At which pressure does the density of HfTi2NbN4 (P2/m) reach 8.87 g/cm³, within 0.02 g/cm³? Calculations with MACE-MPA-0 in MACE 0.3.16 answer this. We can run the calculation at 0, 4, 8, 12 and 16 GPa only.

First run: 0 GPa. Result: 8.41 g/cm³. At this point the value is too low. The next setting follows from a known fact: pressure raises the density. So we take 8 GPa. This gives 8.65 g/cm³.

From the last two runs, a straight line puts the target at about 15.3 GPa. The nearest setting is 16 GPa. There we get 8.87 g/cm³. The result is close enough to 8.87 g/cm³. The search ends after three runs.